We search 14 crystals that contain magnesium for one with a minimum direct gap of 4.763 eV within 0.100 eV, calculating the minimum direct gap with r2SCAN in GPAW for one candidate at a time. A relaxation with PBEsol provides the crystal structures used here.

The table collects the mean atomic mass of the candidates, which we know before starting.

```json
[
  {"candidate": "MgPbTeSe", "structure": "P3m1", "mean atomic mass (u)": 110},
  {"candidate": "MgSiO3", "structure": "R-3c", "mean atomic mass (u)": 20},
  {"candidate": "MgCd3Se2S2", "structure": "Cm", "mean atomic mass (u)": 73},
  {"candidate": "MgZn5Te6", "structure": "Pmm2", "mean atomic mass (u)": 93},
  {"candidate": "MgCd3Te2Se2", "structure": "Pm", "mean atomic mass (u)": 97},
  {"candidate": "Mg3Zn2CdSe6", "structure": "P3m1", "mean atomic mass (u)": 66},
  {"candidate": "Mg3Zn2CdS6", "structure": "P3m1", "mean atomic mass (u)": 42},
  {"candidate": "Mg4AsCl5", "structure": "P-62m", "mean atomic mass (u)": 35},
  {"candidate": "MgAlGaO4", "structure": "Imma", "mean atomic mass (u)": 26},
  {"candidate": "Mg4SiSnO8", "structure": "F-43m", "mean atomic mass (u)": 27},
  {"candidate": "MgSc2In2CdO8", "structure": "Pm", "mean atomic mass (u)": 42},
  {"candidate": "MgZnSeS", "structure": "P3m1", "mean atomic mass (u)": 50},
  {"candidate": "MgTa2O6", "structure": "Cmmm", "mean atomic mass (u)": 54},
  {"candidate": "MgZnSe2", "structure": "P3m1", "mean atomic mass (u)": 62}
]
```

For crystals that contain magnesium, earlier results link a higher mean atomic mass to a smaller minimum direct gap in most cases, which directs the search.

For Mg4AsCl5, the first candidate, we obtain a minimum direct gap of 3.193 eV. The value falls short of the target, and we choose MgSiO3, whose mean atomic mass is lower at 20 u. It gives 4.678 eV. The result identifies this crystal as the one sought.